Among 12 crystals that contain silicon, one with a minimum direct gap of 1.220 eV to within 0.200 eV is sought. Each candidate in turn is calculated with PBEsol in SIESTA. From earlier calculations, the mean nearest-neighbour distances of the candidates are as follows.

```
candidate  structure  mean nearest-neighbour distance (Å)
WSiO5           I4mm                                 1.72
Si2GePbO8       P3m1                                 1.70
In4SiO8         C2/m                                 1.98
Si5GeC6         P31m                                 1.90
La2CdSiO6        R-3                                 1.97
TiSiC2         P-4m2                                 1.95
SiSe2       P4_12_12                                 2.30
LiSiBO4          I-4                                 1.58
Si7Ge             Pm                                 2.36
Si4GeSn         Imm2                                 2.43
ZrSiGeO6          P2                                 1.71
HfSi2GeO8       P2/m                                 1.83
```

The choice of candidates rests on earlier results for crystals that contain silicon: in these, a larger mean nearest-neighbour distance usually comes with a smaller minimum direct gap.

1. The first candidate is HfSi2GeO8, whose minimum direct gap comes out as 1.809 eV.
2. To bring the value down, a crystal with a larger mean nearest-neighbour distance is needed. Si5GeC6, with 1.90 Å, gives 2.210 eV.
3. The value for Si5GeC6 departs from the target, which the rule of thumb did not predict. The mean nearest-neighbour distance is thus not all that counts, and the search proceeds. Since the value is too high, In4SiO8 is chosen next for its larger mean nearest-neighbour distance of 1.98 Å. It yields 1.190 eV.

It is thus the crystal that was looked for.